Using CHGNet 0.3.0 in the chgnet package, I searched for the strain along [11-20] under uniaxial stress at which the calculated volume per atom of Sc2AsTe (R-3m) equals 23.36 Å³ to within 0.01 Å³. Calculations can be carried out only at the following settings: 0, +1, +2 and +3 %.

I began at 0 % and obtained 23.21 Å³. It is known that stretching a crystal usually gives it more volume. As my value so far was too low, I moved to +2 %, where the calculation gave 23.35 Å³. With this value inside the tolerance, I stopped the search after two runs in total.